Which of these 15 crystals of space group I-4m2 has a band gap of 1.41 eV, within 0.10 eV? I answered this with PBE calculations in Elk, one candidate after another. The crystal structures were relaxed beforehand with PBEsol, not with the method used here. The candidates and their mean atomic masses, which are already known:

| candidate | mean atomic mass (u) |
|---|---|
| LaTaO4 | 64 |
| Ga2InSb3 | 103 |
| Si2GeC3 | 27 |
| NaLu2AgO4 | 68 |
| ZnHg2Te3 | 142 |
| GaIn2Sb3 | 111 |
| HfGeO4 | 53 |
| AlIn2Sb3 | 104 |
| Si5Sn | 43 |
| SiGe | 50 |
| Si3GeSn2 | 66 |
| Si4GeSn | 51 |
| NaLiLu2O4 | 55 |
| Ca4SbBr2N | 57 |
| Cd5TeSe2S2 | 91 |

Among crystals of space group I-4m2, a higher mean atomic mass has mostly gone with a smaller band gap in earlier results, so I let that guide which candidate to try. For NaLiLu2O4, the first candidate, I get 4.08 eV. To bring the value down I go to a higher mean atomic mass: GaIn2Sb3 at 111 u gives 0.00 eV. Drawing a straight line through the two most recent results, the target corresponds to a mean atomic mass of roughly 92 u. Of the candidates left, Cd5TeSe2S2 (91 u) is nearest, and its result is 0.54 eV. The last two results define a straight line that reaches the target at a mean atomic mass of about 59 u. Of the candidates not yet calculated, Ca4SbBr2N (57 u) is closest, and its result is 1.40 eV. I stopped here, since this crystal fits the target of 1.41 eV.